**Tuning the mean nearest-neighbour distance of C (diamond) through the biaxial strain in the (110) plane**

At which biaxial strain in the (110) plane does the mean nearest-neighbour distance of C (diamond) reach 1.5520 Å, within 0.0006 Å? We answer this with a series of PBE calculations in VASP. Because the runs could be performed only at 0, +1, +2 and +3 %, the search for the wanted value is restricted to these settings.

Starting at 0 %, the calculation returns 1.5474 Å. The value so far was too low. Because stretching a crystal usually moves its atoms apart, the next run used +2 %, which gave 1.5556 Å. Drawing a straight line through the last two results places the target near +1.1 %. The run at +1 %, the nearest possible setting, gives 1.5516 Å. The value is therefore acceptable, and the search concludes after three runs in total.